At which biaxial strain in the (0001) plane does the volume per atom of Ge2Sn3C (P3m1) reach 22.5 Å³, within 0.1 Å³? Calculations with rev-vdW-DF2 in VASP 6.6.1 answer this. Calculations can only be carried out at the following settings: -3.6, -2.4, -1.2 and 0 %.

We start at 0 %. The result is 23.5 Å³. The value so far is too high. Since stretching a crystal usually gives it more volume, the next setting to try is −1.2 %, which gives 23.0 Å³. A straight line through the last two runs reaches the target at about −2.4 %. The nearest available setting is −2.4 %, which gives 22.5 Å³. This meets the target of 22.5 Å³ within the tolerance, and the search ends.